The task is to find a crystal with an effective hole mass of 0.5 mₑ, within 0.1 mₑ, among 13 crystals of four elements. The effective hole mass of each candidate is computed separately with PBEsol in VASP.

Values of band gap for the candidates, known from earlier calculations, are given in the table.

```json
[
  {"candidate": "Na2WSnO6", "structure": "R-3", "band gap (eV)": 2.9},
  {"candidate": "Ba3Hf2SnO9", "structure": "P4/mmm", "band gap (eV)": 2.7},
  {"candidate": "TiGe2SnO6", "structure": "P4mm", "band gap (eV)": 1.1},
  {"candidate": "GaAuSiSe4", "structure": "I-4", "band gap (eV)": 1.1},
  {"candidate": "Al2GaIn2Sb5", "structure": "Cm", "band gap (eV)": 0.3},
  {"candidate": "Al3GaB2N6", "structure": "P1", "band gap (eV)": 4.4},
  {"candidate": "Mg2Cd4Te5Se", "structure": "Cm", "band gap (eV)": 1.0},
  {"candidate": "YTi2NbO8", "structure": "I-4", "band gap (eV)": 2.4},
  {"candidate": "Na3Y2InS6", "structure": "C2/m", "band gap (eV)": 1.9},
  {"candidate": "Ba3ZrHf2O9", "structure": "P-3m1", "band gap (eV)": 3.4},
  {"candidate": "LiGaSeS", "structure": "P2/m", "band gap (eV)": 0.8},
  {"candidate": "Sn2Pb4Bi2O13", "structure": "Imm2", "band gap (eV)": 0.9},
  {"candidate": "Hf2GeSnO8", "structure": "Cmm2", "band gap (eV)": 2.5}
]
```

For crystals of four elements, earlier results indicate that the effective hole mass is mostly larger where the band gap is larger. The choice of candidates follows this trend. We begin with Sn2Pb4Bi2O13 and obtain 1.7 mₑ. The result exceeds the target. We therefore choose Al2GaIn2Sb5, whose band gap is smaller (0.3 eV), and obtain 0.1 mₑ. Linear estimate from the last two points: a band gap of about 0.5 eV. The closest remaining candidate is LiGaSeS, at 0.8 eV, which gives 0.4 mₑ. The search therefore ends with this crystal.